Here the task was to find, among 15 crystals that contain selenium, a crystal with a minimum direct gap of 0.753 eV (tolerance 0.060 eV). We worked through them one by one with r2SCAN+D3(BJ) calculations in VASP. Before any of this, the crystal structures had been relaxed with PBE+D3(BJ). The mean atomic mass of every candidate was already known and was listed as follows.

| candidate | mean atomic mass (u) |
|---|---|
| BiSbTeSe2 (R3m) | 123 |
| BiSb3Te4Se2 (Pm) | 124 |
| AlGaIn2Te2Se2 (Pm) | 92 |
| Bi2Se3 (R-3m) | 131 |
| La2SeS2 (P-3m1) | 84 |
| Al4Te2SeS (P3m1) | 59 |
| Bi2Te2Se (R3m) | 150 |
| InBiTeSe2 (R3m) | 122 |
| GaInSe2 (P3m1) | 86 |
| ZnSe (P4/nmm) | 72 |
| ZnCdTeSe (Pmm2) | 96 |
| Ga3InSe2S2 (P3m1) | 68 |
| In4TeSe2S (P3m1) | 97 |
| Na4SrSe2F2 (P4/mmm) | 42 |
| GaIn3Se3S (P3m1) | 85 |

Earlier results for crystals that contain selenium showed that those with a higher mean atomic mass mostly had a smaller minimum direct gap. We used that to guide the choice.

Our first calculation was for Na4SrSe2F2 and gave a minimum direct gap of 1.846 eV. Since the result was above the target, we moved to a higher mean atomic mass and took AlGaIn2Te2Se2 (92 u), which gave 0.639 eV. Going by a straight line through the two latest results, we wanted a mean atomic mass near 87 u. That pointed to GaInSe2, with 86 u, which gave 0.758 eV. That matched 0.753 eV, which made this the crystal we had been after.